**Finding the right thickness of a film with (10-10) faces for a chosen work function in MnNiTe2 (P-3m1)**

At which thickness of a film with (10-10) faces does the work function of MnNiTe2 (P-3m1) reach 4.571 eV, within 0.007 eV? Calculations with PBE in GPAW can answer this. Runs were possible at a fixed set of settings only. These were 3.5, 7, 10.5 and 14.1 Å.

We start at 7 Å. The result is 4.600 eV. That is too high. One run does not show which way to go, so we try 3.5 Å. It gives 4.571 eV. The target is reached, and the search ends after two runs.